Biaxial strain in the (0001) plane as a route to a target band gap in Mn2P2Se3S3 (R3)

At which biaxial strain in the (0001) plane does the band gap of Mn2P2Se3S3 (R3) reach 0.830 eV, within 0.006 eV? Calculations with rev-vdW-DF2 in VASP answer this. The search is limited to the settings 0, +1, +2 and +3 %, since runs are possible there and nowhere else.

The first run, at 0 %, gives 0.788 eV. The first run used a setting at one end of the range, and its result was too low. Only settings on one side of it remain. The next run uses +1 % and gives 0.831 eV. That meets the target within the tolerance, so the search finishes with two runs. By interpolation, the setting for exactly 0.830 eV is about +0.98 %.